We search 10 crystals that contain aluminium for a transverse speed of sound of 3.81 km/s. The tolerance is 0.09 km/s. Candidates are calculated one at a time with PET-OMat-S in UPET. The volume per atom of every candidate is known from earlier calculations. Here they are.

```
candidate           volume per atom (Å³)
Al4Cu5Ir (C2/m)                     14.0
AlCuPt (Imm2)                       13.8
Al2CuRu (P4/mmm)                    13.4
ZnAlPS (R3m)                        20.5
Sc5AlN6 (P31m)                      13.1
Sc4Al3Ru (Im-3m)                    18.5
MnAl (P4/mmm)                       13.3
AlBAsN (R3m)                        12.7
AlGaIn2As3P (Pmm2)                  25.7
Al2Ga3Sb4P (Cm)                     28.1
```

Earlier results for crystals that contain aluminium show a trend. Those with a larger volume per atom mostly have a lower transverse speed of sound. We use this to guide the choice.

1. The first candidate is AlBAsN. Its transverse speed of sound comes out as 4.83 km/s.
2. We are above the target. We pick a crystal with a larger volume per atom. That is ZnAlPS, with 20.5 Å³, and it gives 3.62 km/s.
3. Drawing a straight line through the last two results gives about 19.3 Å³ for the volume per atom. Of those left, Sc4Al3Ru (18.5 Å³) is nearest: 3.78 km/s.

The target was 3.81 km/s. This crystal meets it, so the search stops here.